We screen 12 crystals that contain potassium for an elastic constant C13 of 24.2 GPa, with a tolerance of 2.0 GPa. Each calculation uses PBEsol in VASP 6.6.1 and treats a single candidate. The table gives the formation energy of the candidates, taken from earlier calculations.

```
candidate,structure,formation energy (eV/atom)
Rb2KTaNb2O9,P3m1,-2.63
K4HBr3,P4/mmm,-1.41
Rb2KNb3O9,P3m1,-2.60
K5ICl4,R-3m,-1.90
K2Be2SbAs,P-6m2,-0.26
K4SrSe2I2,P4/mmm,-1.30
KLaS2,R-3m,-1.92
KSn2AsBr2,P-6m2,-0.78
KN3,R-3m,-0.24
K4CdP2,R-3m,-0.33
K4ZnP2,R-3m,-0.38
K4HgP2,R-3m,-0.37
```

Earlier results for crystals that contain potassium show that a higher formation energy mostly goes with a lower elastic constant C13. This trend guides the choice of candidates.

Our first candidate, K2Be2SbAs, yields 8.3 GPa. The result undershoots. A lower formation energy should help, so we take K4SrSe2I2 (-1.30 eV/atom). It returns 9.1 GPa. This falls short of the target. The next candidate has a lower formation energy. We choose KLaS2, with -1.92 eV/atom, which yields 23.4 GPa. This lies within the tolerance, so this crystal is the one looked for.